# Selecting by formation energy among crystals that contain tin

Among 14 crystals that contain tin, I wanted to find one with a formation energy of −2.100 eV/atom, allowing 0.050 eV/atom. Rather than calculating all of them, I computed the formation energy with PBE+U in VASP for one candidate after another. I list here the mean atomic mass of the candidates, a quantity already available for all of them.

| candidate | structure | mean atomic mass (u) |
|---|---|---|
| TlNiSnO4 | P-3m1 | 63.7 |
| CrSnB2O6 | P-1 | 28.8 |
| ZnCoSnO4 | Imma | 43.9 |
| MgCo3Sn4O12 | Im-3 | 43.4 |
| MnSnBiO5 | C2/m | 57.8 |
| HfCr4Sn5O15 | Cm | 48.8 |
| MnNiSnO4 | Imma | 42.3 |
| NaVSnO4 | Pmc2_1 | 36.7 |
| V2SnO5 | Cmc2_1 | 37.6 |
| Cr3SnPbO9 | Cc | 44.7 |
| SrEu2Cd8Sn3 | Pnnm | 117.6 |
| FeSn3O2F10 | C2/m | 39.6 |
| K2MnSn2O6 | C222_1 | 42.4 |
| V2SnPbO7 | Ima2 | 49.1 |

To choose among the candidates, I rely on a trend seen in earlier results for crystals that contain tin: where the mean atomic mass is higher, the formation energy is mostly higher as well. The search starts with MnSnBiO5. Its formation energy is −1.501 eV/atom. This is too high, so I turned to a crystal with a lower mean atomic mass: NaVSnO4, whose mean atomic mass is 36.7 u. It gives −2.224 eV/atom. From the last two results, a linear estimate gives a mean atomic mass of about 40.3 u for the target. The candidate left with the closest mean atomic mass is FeSn3O2F10 (39.6 u), and it gives −2.533 eV/atom. The result for FeSn3O2F10 does not follow the rule of thumb and lies further from the target. The mean atomic mass is therefore not the only factor, and I continue. Since the value falls short of the target, the next candidate should have a higher mean atomic mass. I chose V2SnPbO7 (49.1 u) and obtained −2.111 eV/atom. This is the crystal I was looking for, so the search ends here, after four runs.